Problem: which of the 11 crystals that contain phosphorus has a bulk modulus of 80.34 GPa, to within 5.00 GPa? The bulk modulus is calculated with PET-OMat-S in UPET 0.3.1, one candidate at a time.

We begin with the formation energy of each candidate, known from earlier calculations.

```
candidate          formation energy (eV/atom)
La2PN (P4/mmm)                        -1.2206
Cu3BiP (Pmm2)                          0.1343
TaNbSbAs2P (Cm)                       -0.3845
Al3Ga2As2P3 (Cm)                      -0.4861
In6Sb5P (Pmm2)                        -0.1153
In5Sb4P (R3m)                         -0.1033
GaNi6SnP (P-6)                        -0.3402
NaLi2LaP2 (P-3m1)                     -0.9432
In3SbP2 (Pmm2)                        -0.1537
CdSnP2 (P3m1)                         -0.0378
YNi2P2C (I4/mmm)                      -0.6199
```

We are guided by earlier results for crystals that contain phosphorus: where the formation energy is higher, the bulk modulus is mostly lower. The calculation for In6Sb5P, taken first, gives 39.47 GPa. Too low, so Al3Ga2As2P3 is tried next, with its lower formation energy of -0.4861 eV/atom. Result: 72.56 GPa. From the last two results, a straight line places the target at about -0.5733 eV/atom in formation energy. We take YNi2P2C (-0.6199 eV/atom) and obtain 160.92 GPa. After three runs, the search ends without a match. The results and the guiding rule place the wanted formation energy between -0.6199 eV/atom and -0.4861 eV/atom, but no remaining candidate lies within these bounds. Closest was Al3Ga2As2P3, with 72.56 GPa.